The task is to find the biaxial strain in the (11-20) plane at which AlAgO2 (P6_3/mmc) has a density of 6.15 g/cm³, within 0.01 g/cm³. Calculations with r2SCAN in the unnamed plane-wave code provide the answer. You can run the calculation only at -1.5, -0.75, 0, +0.75 and +1.5 %.

The first run, at -0.75 %, gives 6.36 g/cm³. So far the result is too high. We know that stretching a crystal usually lowers its density. This tells us which side to search, and the next run uses +0.75 %, which gives 6.22 g/cm³.

A linear estimate from the last two runs points to about +1.50 %. You take the closest setting, +1.5 %, and get 6.15 g/cm³. This lies within the tolerance, so the search stops.